### Selecting among crystals that contain phosphorus by transverse speed of sound

The aim is to find, among 10 crystals that contain phosphorus, one whose transverse speed of sound equals 1.54 km/s within 0.09 km/s. Candidates are calculated one at a time with SevenNet-l3i5, using SevenNet. Earlier calculations provide the mean nearest-neighbour distance of each candidate, listed as follows.

```
candidate    structure  mean nearest-neighbour distance (Å)
InP           wurtzite                                2.576
B6PN5               Cm                                1.589
In3AuAs3P         Amm2                                2.556
Al6As5P           P3m1                                2.451
TaWMo2As2P2         Pm                                2.475
ScAlP2          P4/mmm                                2.588
Ba2AsPBr2           P1                                2.830
Th4As3PTe4       I-42m                                3.074
Al8As7P           P3m1                                2.447
Al8AsP7           P3m1                                2.384
```

Earlier results for crystals that contain phosphorus show that those with a larger mean nearest-neighbour distance mostly have a lower transverse speed of sound. This guides the choice of candidates.

For B6PN5, the first candidate, the transverse speed of sound comes out as 7.57 km/s. Since the result exceeds the target, the next candidate has a larger mean nearest-neighbour distance. This is Ba2AsPBr2 (2.830 Å), which gives 1.55 km/s. With a result matching 1.54 km/s, this crystal is the one sought, identified after two runs.